For NaZnF3 (Pnma), the biaxial strain in the (001) plane is sought at which the minimum direct gap equals 6.48 eV to within 0.01 eV. The calculations employ HSE06@PBE and were run in GPAW 26.7.0. Before the present calculations, r2SCAN had been used to relax the crystal structures. Only the settings -3, -1.5, 0, +1.5 and +3 % are open to calculation in the present work.

The initial run was made at 0 % and produced 6.38 eV.

The result lies below the target. Since one run alone does not indicate the direction of change, a further calculation was performed at -1.5 %. It gave 6.42 eV.

A straight line through the last two runs reaches the target at about -3.8 %. The nearest available setting is -3 %, which gave 6.48 eV.

The tolerance is met, and the search is accordingly closed.